The task is to find the share of S replaced by Se at which HfS2 (CdI2 type) has a lattice parameter c of 5.833 Å, within 0.020 Å. The calculations are carried out with SevenNet-l3i5+D3(BJ) in SevenNet. Calculations can only be run at the following settings: 0, 12.5, 50, 75 and 100 %.

At 75 %, the first calculation gives 6.081 Å. The value is too high. A second run, at 100 %, is needed to see which direction helps, and it gives 6.138 Å.

This was the wrong direction. A run at 12.5 %, on the other side, yields 5.836 Å. The target of 5.833 Å is met within the tolerance, and the search ends here.